The aim is to find the biaxial strain in the (110) plane at which the minimum direct gap of C (Ia-3) reaches 2.598 eV, within 0.010 eV. Calculations with rSCAN in GPAW are used to answer this. The crystal structures had been relaxed with r2SCAN before these calculations. At settings other than -2.4, -1.2, 0, +1.2 and +2.4 %, no runs could be done.

The first run, at +2.4 %, gives 2.741 eV.
With the first run at the limit of the range and its value too high, only the settings on the far side were left to try. +1.2 % came next and gave 2.724 eV.
The last step was in the right direction but too short. Continuing to 0 % gives 2.705 eV.
The value approached the target but did not reach it, so −1.2 % is tried next and gives 2.605 eV.
The difference from the target is within the tolerance, and the search was complete after four runs.